For CoCu3 (R-3m), the biaxial strain in the (11-20) plane is varied until the mean nearest-neighbour distance reaches 2.51 Å within 0.01 Å, with each run calculated by MACE-MPA-0 in MACE. The choice is limited to -4.5, -3, -1.5 and 0 %, because runs were possible only at these settings.

The search begins at 0 %, and the result there is 2.53 Å. Up to this point the value was too high. It is known that stretching a crystal usually moves its atoms apart, so the search moved to -3 % and obtained 2.48 Å. From a straight line through the last two runs, the target should be reached near -1.2 %. The run at -1.5 %, the nearest available setting, gives 2.51 Å. This is within the tolerance, so the search ended after three runs.